Which thickness of a film with (001) faces gives the wanted mean nearest-neighbour distance for BiPO4 (Cmcm)

The mean nearest-neighbour distance of BiPO4 (Cmcm) should come to 1.6754 Å, within 0.0010 Å. I searched for the thickness of a film with (001) faces that does this, using PBEsol in VASP. We can only run it at 3.6, 7.2, 10.8 and 14.4 Å.

I started at 3.6 Å. That gave 1.6589 Å. The value from the first run was too low, and that run already used an extreme setting. So the search can only go one way. 7.2 Å comes next and gives 1.6730 Å. The value moved the right way but didn't get there. So I pushed on to 10.8 Å, which gave 1.6758 Å. This lies within the tolerance of the target. The search took three runs.